At which share of S replaced by Se does the lattice parameter a of ZrS2 (CdI2 type) reach 6.53 Å, within 0.01 Å? We answer this with r2SCAN+D3(BJ) calculations in the unnamed plane-wave code. We pick the answer from 0, 25, 50, 75 and 100 %, because those are the only settings we can run.

At 100 %, the first calculation yields 6.55 Å. We begin at the edge of the range and get a value that is too high. This leaves one direction open, so we continue with 50 % and obtain 6.45 Å. We take 75 % next, as the target lies between the values at 50 % and 100 %. This run gives 6.50 Å. Between 75 % and 100 % there is no further setting to try, and neither result falls within the tolerance of the target. The best we have is 100 %, which gives 6.55 Å. Interpolating linearly, 6.53 Å would lie at about 90 %.

For reference, the next table shows each run from this page in the order in which it was made.

```
share replaced (%)  a (Å)
100                  6.55
50                   6.45
75                   6.50
```